# Selecting among crystals that contain germanium by Sommerfeld coefficient

Among 11 crystals that contain germanium, one is to be found whose Sommerfeld coefficient equals 4.679 mJ/(K²·mol of atoms) within a tolerance of 0.800 mJ/(K²·mol of atoms). The candidates are calculated one after another, with PBEsol+DMFT in w2dynamics 1.1.5 on the bands of Quantum ESPRESSO 7.5. The geometries were taken from an earlier relaxation carried out with PBEsol. DMFT describes the paramagnet at 600 K.

Earlier calculations give the maximum instantaneous d-shell moment of the candidates, which is tabulated below.

```
candidate         max. instantaneous moment of a d shell (μB)
TiGe (P2_13)                                            1.642
CoGe2 (I4/mcm)                                          1.374
Nb3Ge (Pm-3n)                                           1.724
Mn4SiGe3 (R3)                                           2.117
FeGePb (Ima2)                                           2.111
Fe6SiGe2 (P-62m)                                        2.241
Mn3Ge (Pm-3n)                                           2.222
FeGe2 (I4/mcm)                                          1.826
Mn2SiGe (P2_1)                                          2.067
AlFe6Ge2 (P-62m)                                        2.137
YFe2Ge2 (I4/mmm)                                        1.834
```

The selection is guided by earlier results for crystals that contain germanium, in which a larger maximum instantaneous d-shell moment mostly accompanies a larger Sommerfeld coefficient.

The search is begun with Mn3Ge, for which 11.843 mJ/(K²·mol of atoms) is obtained.

The value lies above the target. A candidate with a smaller maximum instantaneous d-shell moment is therefore needed, and Mn2SiGe, with 2.067 μB, is calculated, giving 6.801 mJ/(K²·mol of atoms).

This is too high, so a crystal with a smaller maximum instantaneous d-shell moment is taken next: YFe2Ge2, whose maximum instantaneous d-shell moment is 1.834 μB. It gives 4.134 mJ/(K²·mol of atoms).

This crystal meets the target within the tolerance, and no further candidates are examined after three runs.